Which of 12 point defects in crystals that contain silicon has a substitution energy of 6.5 eV, within 0.3 eV? This is answered by calculating the substitution energy of one candidate at a time, with PBEsol in VASP 6.6.1.

For each candidate, the change in volume per atom is already known from previous calculations. These values are listed below.

```
candidate   crystal structure                      defect  change in volume (%)
Si6Ge7Sn                   R3  Bi-doped, cell of 42 atoms                   1.5
MoSiC2                  P-4m2  Nb-doped, cell of 32 atoms                   0.5
Na2CdSiO4              C222_1  Ge-doped, cell of 32 atoms                   1.5
FeCo2Si               Heusler  Ni-doped, cell of 32 atoms                  -0.5
Ge2SiN4                   R3m  Sb-doped, cell of 28 atoms                   3.6
Co3NiSi8                Pm-3m  Zn-doped, cell of 24 atoms                   0.9
SiO2                   P6_322  Fe-doped, cell of 36 atoms                   1.3
Si2N2O                 Cmc2_1  Cl-doped, cell of 30 atoms                   3.7
Pt2Si                  I4/mmm  Au-doped, cell of 24 atoms                   1.0
Be2SiGeP4                 I-4  Sn-doped, cell of 32 atoms                   2.2
Si3Ge2SnC2               P3m1  Sb-doped, cell of 32 atoms                   0.8
Ga4SiPb                   R3m  Mg-doped, cell of 24 atoms                  -1.4
```

For point defects in crystals that contain silicon, the change in volume per atom and the substitution energy have mostly risen together in earlier results. Those with a larger change in volume per atom tend to have a higher substitution energy, and this guides the choice.

The search begins with Zn-doped Co3NiSi8, which gives 1.2 eV.

Too low, so the next choice is Sb-doped Ge2SiN4, whose change in volume per atom is larger (3.6 %). The result is 3.3 eV.

To bring the result up, the search picks a crystal with a larger change in volume per atom: Cl-doped Si2N2O (3.7 %). It gives 6.4 eV.

At 6.4 eV, the value for Cl-doped Si2N2O is close enough to 6.5 eV, and the search stops after three runs.